The aim here is to find the strain along [0001] under uniaxial stress that gives La2SO2 (P-3m1) a volume per atom of 19.807 Å³, within 0.020 Å³. I ran the calculations with MACE-MPA-0 in MACE 0.3.16. The available settings are -2.4, -1.2, 0, +1.2 and +2.4 %. No runs are possible between or beyond these values.

The first run, at 0 %, gave 19.906 Å³. At this point the result was too high. It is known that stretching a crystal usually gives it more volume, and that told me which side to search on. The next setting was -1.2 %, with a result of 19.821 Å³. Since this lies within the tolerance, no further runs were needed. The search took two runs in total.